# Search for the biaxial strain in the (001) plane that gives LaRhGe3 (I4mm) a target density

At which biaxial strain in the (001) plane does LaRhGe3 (I4mm) have a density of 7.625 g/cm³? A deviation of up to 0.010 g/cm³ is accepted. The search uses PBE calculations run in GPAW. Calculations can be performed at -1, 0, +1 and +2 % and at no other setting.

Run 1: +1 %. Result: 7.463 g/cm³. Status: the value is too low. Known relation: stretching a crystal usually lowers its density. Next setting: 0 %. Result: 7.543 g/cm³. Drawing a straight line through the last two runs puts the target at about -1.0 %. The run is made at -1 %, as close as possible. It gives 7.628 g/cm³. The setting -1 % gives 7.628 g/cm³. The target is met after three runs.